# Searching among crystals of space group R-3m for a crystal with a set net spin moment per atom

Using r2SCAN in VASP 6.6.1, I calculate the net spin moment per atom of 11 crystals of space group R-3m one at a time until one reaches 0.296 μB within 0.070 μB. I took the structures from an earlier relaxation with PBE. Earlier calculations provide the density of states near the Fermi level for all candidates, as follows.

| candidate | DOS within 0.2 eV of the Fermi level (states/eV per atom) |
|---|---|
| CoIr | 1.15 |
| Fe5Ni3Pt2 | 1.06 |
| Fe2Co4SiPb | 0.47 |
| FeRu | 1.24 |
| NaTiS2 | 0.32 |
| EuCuO2 | 0.42 |
| Fe4Ni | 0.63 |
| Co3Ir | 0.90 |
| Al4CoNi2Ru | 0.23 |
| VCoN2 | 0.34 |
| Al2Cu3Ru3 | 0.47 |

Among crystals of space group R-3m, a higher density of states near the Fermi level has mostly gone with a larger net spin moment per atom in earlier results, and this guides my choice.

1. The search begins with FeRu. Its net spin moment per atom is 1.358 μB.
2. Too high, so I move to a lower density of states near the Fermi level and pick Fe4Ni (0.63 states/eV per atom). The result is 2.399 μB.
3. With Fe4Ni the result went the wrong way, which shows that the density of states near the Fermi level is not the only factor. I carry on. With the value above the target, the search moved to Al4CoNi2Ru, a crystal with a lower density of states near the Fermi level (0.23 states/eV per atom), which gives 0.204 μB.
4. A straight line through the last two results puts the target at a density of states near the Fermi level of about 0.25 states/eV per atom. Of the candidates left, NaTiS2 comes nearest, with 0.32 states/eV per atom, and it gives 0.248 μB.

This crystal meets the target, and I end the search.